## Screening films that contain nitrogen by density of states near the Fermi level

Among 10 films that contain nitrogen, the search looks for a density of states near the Fermi level of 0.478 states/eV per atom, within 0.009 states/eV per atom. Each candidate receives its own calculation with r2SCAN in VASP.

For each candidate, the mean nearest-neighbour distance is already known from earlier calculations:

| candidate | crystal structure | film | mean nearest-neighbour distance (Å) |
|---|---|---|---|
| Zr2Hf3N5(010) | Immm | 6.8 Å | 2.20 |
| ZrNb2CN2(010) | Immm | 4.5 Å | 2.16 |
| ZrHf5N6(100) | C2/m | 20.3 Å | 2.21 |
| HfTaN2(11-20) | P-6m2 | 6.0 Å | 2.09 |
| ZrTi4N5(001) | Immm | 7.6 Å | 2.02 |
| Ti2Mo2CN(010) | Imm2 | 6.3 Å | 2.03 |
| HfTi2CN2(010) | Immm | 4.4 Å | 2.11 |
| Zr3HfNbN5(010) | Imm2 | 9.0 Å | 2.20 |
| HfTiCN(110) | P4/mmm | 6.6 Å | 2.16 |
| NbN(10-10) | NiAs type | 10.1 Å | 2.18 |

Among films that contain nitrogen, a larger mean nearest-neighbour distance mostly goes with a lower density of states near the Fermi level, according to earlier results. The search uses this to choose candidates.

1. HfTiCN(110) comes first and gives 0.288 states/eV per atom.
2. Too low. A candidate with a smaller mean nearest-neighbour distance follows, namely HfTaN2(11-20) at 2.09 Å, and yields 0.365 states/eV per atom.
3. The result falls short of the target. The search moves to a smaller mean nearest-neighbour distance and takes Ti2Mo2CN(010) (2.03 Å), which gives 0.825 states/eV per atom.

The search ends without a match. The results so far and the rule that guides the search place the wanted crystal at a mean nearest-neighbour distance between 2.03 Å and 2.09 Å, but no untried candidate falls in that range. The closest result belongs to HfTaN2(11-20), at 0.365 states/eV per atom.